For SiGe4SnN8 (Pm), the strain along [100] under uniaxial stress is to be found at which the volume per atom comes to 12.649 Å³ ± 0.008 Å³. Each setting is calculated with PBEsol in Quantum ESPRESSO. Calculations are available only at the following settings: -2.4, -1.6, -0.8 and 0 %.

The first run, at 0 %, gives 12.695 Å³. The value so far is too high. Since stretching a crystal usually gives it more volume, the next run moves to -0.8 %, which gives 12.648 Å³. At -0.8 %, with 12.648 Å³, the target is met, after two runs in total. An exact value of 12.649 Å³ would, by interpolation, lie at about -0.783 %.